**Search for a target elastic constant C44 among crystals that contain gallium**

Calculations with SevenNet-0+D3(BJ) in SevenNet were used to find which of 15 crystals that contain gallium has an elastic constant C44 of 24.1 GPa, within 4.0 GPa. We calculated one candidate at a time.

The mean nearest-neighbour distance of each candidate is known from earlier calculations and is listed below.

| candidate | mean nearest-neighbour distance (Å) |
|---|---|
| GaInN2 (P3m1) | 2.004 |
| Mg2GaAgSe4 (I-42m) | 2.486 |
| ScAl2GaN4 (P-42m) | 1.938 |
| AlGa3Sb2As2 (P3m1) | 2.502 |
| AlGa3In2Sb6 (P3m1) | 2.689 |
| Ca3Ga2Cl2O5 (I4/mmm) | 2.217 |
| Ga2SeS (P-6m2) | 2.403 |
| Ga2Tl2TeSe3 (P3m1) | 2.628 |
| AlGaWO6 (P-42_1m) | 1.920 |
| Al2GaIn4P7 (R3m) | 2.431 |
| ZnGa2SiAs4 (I-42m) | 2.406 |
| Ga2CdO4 (spinel) | 2.047 |
| GaInTeSe (R3m) | 2.627 |
| LaYAlGaO6 (R3) | 1.997 |
| Al4GaSb2P3 (R3m) | 2.423 |

Earlier results for crystals that contain gallium show that those with a larger mean nearest-neighbour distance mostly have a lower elastic constant C44. This trend guides the choice of candidates.

For the first candidate, Ga2CdO4, the elastic constant C44 came out as 78.2 GPa.

Since the value was above the target, we chose a crystal with a larger mean nearest-neighbour distance. The choice was Mg2GaAgSe4, at 2.486 Å, which gave 20.3 GPa.

It is therefore the crystal that was looked for. The search required two runs.